We look for the biaxial strain in the (0001) plane that brings the volume per atom of InSe (P-6m2) to 29.7 Å³, allowing a tolerance of 0.1 Å³. The calculations use RPBE+D3 in GPAW. Since calculations could be done at -2.4, -1.6, -0.8 and 0 % only, the question must be answered among these values.

We begin at 0 % and obtain 30.3 Å³. With the value too high, the relevant fact is that stretching a crystal usually gives it more volume. Accordingly the next run uses −0.8 %, giving 30.0 Å³.

Drawing a straight line through the last two results, we expect the target near −1.60 %. We therefore run at −1.6 %, the closest available setting, and obtain 29.7 Å³. We have thus reached 29.7 Å³ within the tolerance, and the search finishes here.

Here, in the order they were made, are all the runs discussed above.

| strain (%) | volume per atom (Å³) |
|---|---|
| 0 | 30.3 |
| −0.8 | 30.0 |
| −1.6 | 29.7 |